Target product of resistivity and mean free path among crystals of space group Fmm2

We search 12 crystals of space group Fmm2 for a product of resistivity and mean free path of 14.605 ×10⁻¹⁶ Ω m² within 0.200 ×10⁻¹⁶ Ω m². The product of resistivity and mean free path of each candidate is calculated separately with PBEsol in the unnamed code.

Earlier calculations provide the volume per atom for every candidate. The following table collects these values.

```
candidate   volume per atom (Å³)
Zr3WSi2                   17.368
TiTa3Si2                  15.620
HfTa3Si2                  16.302
ZrTa2NbSi2                16.499
ZrHfTa2Si2                16.938
Ti3MoSi2                  14.777
Ta3WSi2                   15.425
Ru                        13.470
ZrTa3Si2                  16.452
Zr3MoSi2                  17.412
Ta3NbSi2                  15.859
V3WSi2                    13.294
```

For crystals of space group Fmm2, earlier results link the volume per atom to the product of resistivity and mean free path. Those with a larger volume per atom mostly have a larger product of resistivity and mean free path. The search makes use of this trend.

The search starts with HfTa3Si2, which gives 14.242 ×10⁻¹⁶ Ω m². Too low a result calls for a larger volume per atom. The candidate ZrTa2NbSi2, at 16.499 Å³, gives 13.175 ×10⁻¹⁶ Ω m². Against expectation, the result for ZrTa2NbSi2 is further from the target. The volume per atom gives only a rough guide. Since the value is too low, ZrHfTa2Si2 is taken next for its larger volume per atom of 16.938 Å³. The result is 14.255 ×10⁻¹⁶ Ω m². From a straight line through the last two results, the target lies at a volume per atom of about 17.080 Å³. The next candidate is Zr3WSi2, with 17.368 Å³. Its result is 14.577 ×10⁻¹⁶ Ω m². The crystal therefore meets the target. No further candidates were examined.